### Finding the strain along [110] under uniaxial stress that gives Ge (diamond) a chosen volume per atom

The question for Ge (diamond) is at which strain along [110] under uniaxial stress its volume per atom reaches 22.50 Å³, within 0.02 Å³. We answer it with Tersoff calculations in LAMMPS. The calculations can only be run at the following settings: -1, 0, +1 and +2 %.

We start at 0 % and obtain 22.63 Å³. As stretching a crystal usually gives it more volume, and the present value is too high, the search moves towards -1 %. With this setting we obtain 22.49 Å³. This result is close enough to the target of 22.50 Å³, and the search stops after two runs.